## Finding the biaxial strain in the (100) plane that gives Li3Ni2SbO6 (C2/c) a wanted density

Here we search for the biaxial strain in the (100) plane that gives Li3Ni2SbO6 (C2/c) a density of 5.047 g/cm³, within 0.009 g/cm³, using PET-OMat-S in UPET. Keep in mind that runs can be done at -0.75, 0, +0.75 and +1.5 % and nowhere in between.

At 0 %, the first result is 4.992 g/cm³.
Because stretching a crystal usually lowers its density, a value that is too low points to -0.75 %. That run gives 5.052 g/cm³.
This meets the target within the tolerance, and the search ends.